The question here is at which biaxial strain in the (0001) plane the volume per atom of GaSb (wurtzite) reaches 27.265 Å³, within 0.040 Å³. I answered it with PET-OMAD-S+D3(BJ) calculations in UPET. Keep in mind that we can run it at -1, -0.5, 0, +0.5 and +1 %, and at no other setting.

The first run, at +1 %, gave 27.872 Å³. Up to now the value is too high. It is known that stretching a crystal usually gives it more volume. Following that, the search moves on to 0 %, where the result is 27.450 Å³. A straight line through the last two runs reaches the target at about -0.44 %. The nearest setting available is -0.5 %, which gave 27.249 Å³. That meets the target within the tolerance, so there was no need to go further. In all, the search used three runs.

The runs described so far are listed below in the order they were made.

| strain (%) | volume per atom (Å³) |
|---|---|
| 1 | 27.872 |
| 0 | 27.450 |
| -0.5 | 27.249 |